## Finding the pressure that gives ScNiSb (half-Heusler) the wanted minimum direct gap

Which pressure gives ScNiSb (half-Heusler) a minimum direct gap of 1.297 eV, within 0.009 eV? Calculations with PBEsol in VASP settle this. The workflow accepts only 0, 2.5, 5, 7.5 and 10 GPa as settings, so the answer has to come from this list.

Starting at 10 GPa, we obtain 1.475 eV. We begin at the edge of the range and get a value that is too high. This leaves one direction open, so we continue with 5 GPa and obtain 1.378 eV. The linear estimate from the last two runs points to about 0.8 GPa, so we run the nearest setting, 0 GPa, and get 1.296 eV. The result falls within the tolerance, and we stop after three runs.